Calculations with MACE-MPA-0 in MACE are used to find which of 11 crystals that contain magnesium reaches a formation energy of −1.239 eV/atom, within 0.080 eV/atom. We go through the candidates one by one. Earlier calculations provide a useful starting point. The table lists the volume per atom of every candidate.

```
candidate   structure  volume per atom (Å³)
MgSnO3            R3m                 13.71
MgZn2CdSe4       P3m1                 26.19
Mg4As2Te       P4/mmm                 25.34
Mg4Zn3O7           Cm                  9.87
Mg2ZnS3          P3m1                 22.21
LaMgScO4       P4/nmm                 12.53
Ba2MgIrO6       Fm-3m                 13.78
Mg4TeO7         F-43m                 13.66
Mg2ZnCuO4        P4mm                  9.82
MgNb2O5          Cmcm                 12.63
Mg2BiCl           R3m                 28.01
```

In earlier results for crystals that contain magnesium, crystals with a larger volume per atom mostly show a higher formation energy. The choice of candidate follows this trend. We begin with Mg4As2Te. Its formation energy comes out as −0.383 eV/atom. We are above the target, so the next crystal should have a smaller volume per atom. Ba2MgIrO6 fits, with 13.78 Å³, and gives −2.189 eV/atom. Too low. To bring the value up, we move to a larger volume per atom. The next candidate is Mg2ZnS3 with 22.21 Å³, and it gives −1.205 eV/atom. We are now within the tolerance, so this is the crystal the search was meant to find.